At which share of Al replaced by Zn does the lattice parameter c of Al (hcp) reach 4.729 Å, within 0.020 Å? This question is answered by calculations with SevenNet-0 in SevenNet. Calculations can be carried out only at the following settings: 0, 25, 50 and 75 %.

The first run, at 50 %, gives 4.795 Å. This is too high. Since a single run does not show in which direction to proceed, a second run is made at 25 %. It gives 4.775 Å. Since the previous step did not go far enough, the search continues at 0 %, with the result 4.694 Å. Since 0 % and 25 % are neighbouring settings whose results bracket the target of 4.729 Å, and neither result is within the tolerance, no available setting satisfies the condition. The nearest result is 4.694 Å, obtained with 0 %. By linear interpolation the target corresponds to about 11 %.